At which pressure does the density of SrSnO3 (cubic perovskite) reach 6.33 g/cm³, within 0.03 g/cm³? We answer this with WC calculations in SIESTA. We pick the answer from 0, 4, 8 and 16 GPa, because those are the only settings we can run.

Starting at 0 GPa, we obtain 6.19 g/cm³. With the value too low, we turn to 4 GPa, because pressure raises the density. This run gives 6.34 g/cm³. The result falls within the tolerance, and we stop after two runs.